This page tracks a search through 9 crystals that contain lithium for a shear modulus of 10.8 GPa within 2.0 GPa, with each candidate calculated separately in UPET at the PET-OMAD-S level.

We start from the mean nearest-neighbour distance of each candidate, which earlier calculations provide, as shown in the following table.

| candidate | structure | mean nearest-neighbour distance (Å) |
|---|---|---|
| Li7Zn | P-6m2 | 2.8547 |
| Li2ZrMoO6 | R3 | 1.9335 |
| LiMgSn | half-Heusler | 2.7554 |
| Li2NbSbO6 | R-3 | 1.9683 |
| Li3BiSe4 | Cmmm | 2.7318 |
| LiVCu2S4 | P-42m | 2.2365 |
| Li2Ga2SeS3 | Cm | 2.2746 |
| Li4Zn3CdAs4 | P-43m | 2.5584 |
| Li2YSbTe3Se | Pm | 2.7980 |

The choice is guided by a pattern seen in earlier results for crystals that contain lithium: a larger mean nearest-neighbour distance mostly comes with a lower shear modulus.

1. The search begins with Li3BiSe4, at 23.8 GPa.
2. That is too high, so a crystal with a larger mean nearest-neighbour distance is next: Li7Zn, whose mean nearest-neighbour distance is 2.8547 Å. It gives 10.0 GPa.

That matches the target of 10.8 GPa closely enough, and this crystal is the one the search was after.